## Picking a crystal by its Young's modulus from crystals of space group Pm

Among 12 crystals of space group Pm, we want one whose Young's modulus comes to 47.16 GPa, within 5.00 GPa. The calculations use SevenNet-0 in SevenNet, one candidate at a time. The table below lists the mean nearest-neighbour distance for each candidate, taken from earlier calculations.

| candidate | mean nearest-neighbour distance (Å) |
|---|---|
| GdY3Ga4O12 | 2.059 |
| Ga3InSb2As2 | 2.586 |
| Al3GaSb2As2 | 2.525 |
| ZrHfGe2O8 | 1.856 |
| In6Sb2AsP3 | 2.638 |
| CaZn2CdO4 | 2.060 |
| Cd4Hg4SeS7 | 2.592 |
| CoPdSiGe | 2.343 |
| AlGa2As2P | 2.427 |
| Hf2TiVSi4 | 2.512 |
| Co3PdSiGe | 2.349 |
| TiTaNb2O8 | 1.993 |

For crystals of space group Pm, a larger mean nearest-neighbour distance mostly goes with a lower Young's modulus, as earlier results show. That helps us decide which candidate to try.

We begin with Hf2TiVSi4, and the result is 151.42 GPa. Since the result is too high, the next candidate should have a larger mean nearest-neighbour distance. We take Cd4Hg4SeS7 (2.592 Å) and get 35.61 GPa. Following a straight line through the two latest results, we want a mean nearest-neighbour distance near 2.584 Å. Ga3InSb2As2, with 2.586 Å, is the closest one left. It gives 45.01 GPa. This crystal meets the target of 47.16 GPa, so no more candidates need to be checked. In total the search took three runs.